This section looks for a minimum direct gap of 0.538 eV among 13 sheets that contain selenium, with a tolerance of 0.040 eV. Calculations use PBE+D3(BJ) in VASP and are done one by one.

The mean nearest-neighbour distance of each candidate is known from earlier calculations:

| candidate | form | mean nearest-neighbour distance (Å) |
|---|---|---|
| Mo3SeS5 | single layer | 2.41 |
| HfPtSe4 | 2 layers | 2.57 |
| Ta2Se5 | single layer | 2.39 |
| InBiTe2Se | turned 180°, Te over In | 2.96 |
| In2SeS | turned 180°, Se over S | 2.60 |
| Bi2Sb4Te7Se2 | 2 layers | 3.00 |
| Ga3InSe4 | 2 layers | 2.49 |
| Bi2Te2Se | 3 layers | 3.06 |
| HfSn3Se4S4 | 2 layers | 2.62 |
| GeSn3Se4S4 | single layer | 2.56 |
| InSbTeSe2 | single layer | 2.85 |
| ReSeS | single layer | 2.45 |
| SbAsTe2Se | single layer | 2.88 |

For sheets that contain selenium, a larger mean nearest-neighbour distance mostly goes with a smaller minimum direct gap. The choice of candidate follows this.

A first calculation on Bi2Sb4Te7Se2 gives 0.449 eV.

To bring the value up, a crystal with a smaller mean nearest-neighbour distance is chosen. This is InBiTe2Se (2.96 Å), which gives 0.553 eV.

That is within the tolerance, so this crystal is the one sought. The search took two runs.